Search over pressure for a wanted lattice parameter a of NiPtSiGe (Pm)

The aim of this search is to find the pressure at which the lattice parameter a of NiPtSiGe (Pm) reaches 5.367 Å, within 0.003 Å. Each setting is checked by a calculation with LDA in VASP. Runs are possible only at the following settings: 0, 2.5, 5 and 7.5 GPa.

The initial run is made at 0 GPa and returns 5.427 Å. It is known that pressure usually shortens the lattice parameters. With the value so far too high, the workflow continues on the side this indicates and calculates 5 GPa, which yields 5.386 Å. A linear estimate based on the last two runs gives about 7.3 GPa, and the run at the nearest available setting, 7.5 GPa, results in 5.367 Å. With this, the target of 5.367 Å is met within the tolerance, and no further runs are needed.